The question is which share of Ti replaced by Al brings the linear thermal expansion coefficient at 300 K of TiB2 (P6/mmm) to 11 ×10⁻⁶/K, within 1 ×10⁻⁶/K. Calculations with PET-OMAD-S in UPET 0.3.1 answer it. The set of possible settings is limited to 0, 33.3, 66.7 and 100 %.

At 66.7 %, the first result is 9 ×10⁻⁶/K. That is too low. The direction is not yet clear, so a second run follows at 100 %. It gives 12 ×10⁻⁶/K. The result lies within the tolerance. No further runs are needed. An interpolation between the runs places an exact 11 ×10⁻⁶/K at about 88.9 %.